# Finding the pressure that gives NiRuSi2 (P4/mmm) a set lattice parameter a

For NiRuSi2 (P4/mmm), we search for the pressure that brings the lattice parameter a to 2.9310 Å. A result within 0.0010 Å counts as a match. The method is PBE, and the program is CP2K 2026.2. Only the following settings are possible for the runs: 0, 1.5, 3 and 6 GPa.

The first result, at 6 GPa, is 2.9181 Å.

It is known that pressure usually shortens the lattice parameters. The current value is too low, so the next setting was 1.5 GPa. This run gave 2.9376 Å.

Fitting a straight line to the last two runs, we expect the target at about 3.0 GPa. We run at 3 GPa, as close as we can get. The result is 2.9310 Å.

That is close enough to the target of 2.9310 Å. The search stops here.